For Si3Ge5 (Pmm2), the biaxial strain in the (100) plane is sought at which the volume per atom equals 21.294 Å³ within a tolerance of 0.050 Å³. The calculations are done with PBEsol in GPAW 26.7.0. The settings for which runs can be made are limited to -1.5, -0.75, 0, +0.75 and +1.5 %. Values between or beyond these cannot be calculated.

A first run is made at 0 %. It gives 21.803 Å³. The result so far is too high, and since stretching a crystal usually gives it more volume, the setting -0.75 % is the appropriate next step. It gives 21.560 Å³.

Taking the last two runs and assuming a straight line, the target is expected near -1.57 %. The nearest possible setting is -1.5 %, and it gives 21.325 Å³. This result is acceptable within the tolerance, which ends the search.